The biaxial strain in the (010) plane at which WGeO4 (Pnna) reaches a given band gap

For WGeO4 (Pnna), the question is which biaxial strain in the (010) plane brings the band gap to 1.39 eV, within 0.01 eV. Runs with PBE in VASP settle it. For this question the available settings are -1, -0.5, 0, +0.5 and +1 %, and the answer must be drawn from among them.

The search starts at 0 %, where the calculation gives 1.43 eV. Since the value is too high and a single run gives no direction, a further run follows at -0.5 %. It gives 1.36 eV. Between the results for -0.5 % and 0 %, which are neighbours among the available settings, lies the target of 1.39 eV. Neither result falls within the tolerance, so no setting satisfies the search. The nearer is -0.5 %, giving 1.36 eV, and a straight line between the two results would reach the target at about -0.29 %.